# Finding a crystal with a chosen maximum zone-centre phonon frequency without LO shift among crystals of space group R3m

Among 14 crystals of space group R3m, we are looking for one whose maximum zone-centre phonon frequency without LO shift is 1110 cm⁻¹, to within 20 cm⁻¹. Each candidate is calculated in turn with MACE-MPA-0 in MACE. From earlier calculations, we already know the mean nearest-neighbour distance of each candidate. The table below lists these values.

| candidate | mean nearest-neighbour distance (Å) |
|---|---|
| LaYCO | 2.53 |
| Mg3PbS4 | 2.52 |
| Ni3Sn2IN | 2.15 |
| Mg2Ag2CO | 2.27 |
| ZrAlAg2BO6 | 1.81 |
| HgGeSb2 | 2.73 |
| SrAlInO4 | 2.04 |
| V2Ga2Fe3Co | 2.48 |
| Zn2Hg2SeS3 | 2.43 |
| Fe2NiPt | 2.56 |
| CdSnP2 | 2.53 |
| CdSnTeSe | 2.99 |
| HgPbTeS | 2.83 |
| InBP2 | 2.13 |

Among crystals of space group R3m, a larger mean nearest-neighbour distance usually goes with a lower maximum zone-centre phonon frequency without LO shift, according to earlier results. This helps us decide which candidate to try next.

Starting with CdSnP2, we find a maximum zone-centre phonon frequency without LO shift of 313 cm⁻¹.

The result is below the target. We therefore move to a smaller mean nearest-neighbour distance and try ZrAlAg2BO6 (1.81 Å), which gives 1101 cm⁻¹.

This is the crystal that meets the target, found after two runs.